**Search among crystals of two elements for a target exciton binding energy**

The exciton binding energy was to come to 2.239 eV, within 0.200 eV, for one of 11 crystals of two elements. The candidates were calculated singly with G0W0+BSE in VASP. The crystal structures had been relaxed with r2SCAN+rVV10 beforehand. Values of the refractive index at 589 nm with excitons from earlier calculations are given below for all candidates.

| candidate | structure | refractive index at 589 nm, with excitons |
|---|---|---|
| Se2C | Pnma | 2.138 |
| CO2 | Pa-3 | 1.470 |
| Se2C | rutile | 2.134 |
| BN | zinc blende | 2.150 |
| GeH4 | C2/c | 2.189 |
| CO2 | rutile | 1.486 |
| Se2C | Pa-3 | 2.075 |
| Se2C | Pna2_1 | 2.127 |
| CO2 | P4_2/mnm | 1.480 |
| CS2 | rutile | 1.898 |
| CO2 | Cmce | 1.486 |

Previous results for crystals of two elements indicated that the exciton binding energy mostly fell as the refractive index at 589 nm with excitons rose, those with a higher refractive index at 589 nm with excitons having a smaller exciton binding energy. The search followed this. The calculation for BN, taken first, gave 0.370 eV. Since the value fell short of the target, CS2, with its lower refractive index at 589 nm with excitons of 1.898, was taken next, giving 2.198 eV. This one fell within the tolerance and was taken as the result of the search for 2.239 eV.